# A screen of crystals of space group P1 by formation energy

Here the question is which of 13 crystals of space group P1 gives a formation energy of -0.49 eV/atom. A deviation of 0.04 eV/atom is allowed. The formation energy is calculated candidate by candidate, using PBEsol in GPAW 26.7.0. For each candidate, the mean nearest-neighbour distance has already been calculated. The values are collected below.

```
candidate     mean nearest-neighbour distance (Å)
ZrVTeS7                                    2.3013
Ge2SnS5O                                   2.1116
Ga4Te3Se2S                                 2.4493
Al3InB2N6                                  1.7123
Si22GeSn                                   2.3593
TeSe5                                      2.4884
Ga2In6Te6SeS                               2.8751
GeSnSeS3                                   2.2864
Ge6TeSe2S3                                 2.5634
SiGe2SnO8                                  1.7309
Si3SnSe4S4                                 2.2146
ZnHgSnSe3S                                 2.4289
Ge2Sn2TeSeS2                               2.5844
```

Earlier results for crystals of space group P1 show a trend. Those with a larger mean nearest-neighbour distance mostly have a higher formation energy. This guides the choice. The search begins with Si22GeSn. The formation energy is 0.03 eV/atom. This lies above the target. A smaller mean nearest-neighbour distance should help. Ge2SnS5O is taken next, with a mean nearest-neighbour distance of 2.1116 Å. The result is -0.48 eV/atom. This is the crystal we were looking for.